HfTi2CN2 (Imm2): finding the strain along [100] under uniaxial stress that gives the wanted density

We want the density of HfTi2CN2 (Imm2) to be 8.428 g/cm³, give or take 0.005 g/cm³. The setting we change is the strain along [100] under uniaxial stress. Each run is a PBEsol calculation in VASP. Pick from -1, -0.5, 0, +0.5 and +1 %. Those are the only settings we can run.

Our first setting is 0 %. It gives 8.453 g/cm³. The last value was too high. Since stretching a crystal usually lowers its density, the right move is toward +0.5 %. The result there is 8.430 g/cm³. This is close enough to the target of 8.428 g/cm³, and we stop after two runs.